The aim was to find the isotropic strain at which the pressure of W (bcc) reached -19.5 GPa, within 2.0 GPa. This was determined by calculations with r2SCAN in the unnamed code. Runs were possible only at the following settings: -5.83, -3.46, -2.54, -2.19, -0.74, -0.7, +2.55, +3.54 and +4.51 %.

A first calculation was carried out at -0.7 % and gave 7.0 GPa. The current value was too high, and because compressing the lattice raises the pressure, the search turned to the side this implied. At +4.51 % the result was -32.1 GPa.

From a linear estimate based on the last two runs, the target was expected at about +2.831 %. The next run, at +2.55 %, gave -20.6 GPa. The value was within the tolerance, so the search concluded after three runs.

The runs were made in the order shown in the table below.

| strain (%) | pressure (GPa) |
|---|---|
| -0.7 | 7.0 |
| 4.51 | -32.1 |
| 2.55 | -20.6 |